This section determines the share of N replaced by P at which NbN (NiAs type) attains a lattice parameter a of 3.0472 Å, within 0.0020 Å, using PBE calculations carried out in Quantum ESPRESSO. Calculations are available at 0, 5.56, 12.5 and 25 % and at no other settings.

The first run, at 0 %, gives 2.9826 Å. Since the first run sat at a limit of the range and undershot, the remaining candidates all lie on one side. Of these, 12.5 % comes next, with a result of 3.0486 Å. With this result inside the tolerance, the search stops here, having taken two runs.